We search 14 films that contain indium for one with an ionisation energy of 5.936 eV to within 0.070 eV, running rev-vdW-DF2 calculations in CP2K one candidate at a time. Structural relaxation was done in a separate step with PBE, ahead of these calculations.

Earlier calculations give the band gap of each candidate, listed below.

```
candidate          crystal structure    film  band gap (eV)
InAuTeSe(11-20)                  R3m   6.8 Å           0.23
InTe(101)                     I4/mcm   8.3 Å           0.51
AlIn2AsP2(010)                  Imm2  12.4 Å           1.12
Al2InP3(100)                  Cmc2_1   6.0 Å           1.34
Ga4InAs2P3(11-20)                R3m   6.0 Å           0.50
ScInS3(10-10)               P6_3/mmc  10.8 Å           0.86
ScAl2InN4(11-20)                R-3m   6.2 Å           0.17
Al2In3Sb3As2(100)               Imm2   8.9 Å           0.74
AlInAsP(11-20)                  P3m1  10.3 Å           1.11
InBP2(11-20)                     R3m   7.4 Å           0.64
Sc4InN5(010)                    Immm   9.1 Å           0.75
SrIn2P2(11-20)              P6_3/mmc   8.3 Å           0.35
Ga2InN3(010)                    Imm2  15.0 Å           0.70
In5As3P2(11-20)                  R3m   6.5 Å           0.58
```

Earlier results give us a hint for films that contain indium. Those whose band gap is larger mostly have an ionisation energy that is higher, so we pick candidates with that in mind.

We start with InTe(101), whose ionisation energy comes out as 4.586 eV. The value falls short, so we look for a larger band gap. Al2InP3(100) has 1.34 eV and gives 5.890 eV. That lies close enough to 5.936 eV, so this is the crystal the search was meant to find.